At which biaxial strain in the (001) plane does the band gap of MgZn4CdO6 (P2/m) come to 2.586 eV, within 0.007 eV? Calculations with mBJ in VASP 6.6.1 answer this. Before these calculations, a relaxation with r2SCAN fixed the crystal structures. Runs are possible at -1.6, -0.8, 0, +0.8 and +1.6 % only.

Starting at 0 %, the calculation gives 2.520 eV. Too low so far. Since one run cannot show the direction, the search tries +1.6 % next, which gives 2.452 eV. The last two runs, joined by a straight line, point to about −1.55 %. The search takes −1.6 %, the nearest available, and obtains 2.585 eV. The value falls within the tolerance of the target, which ends the search.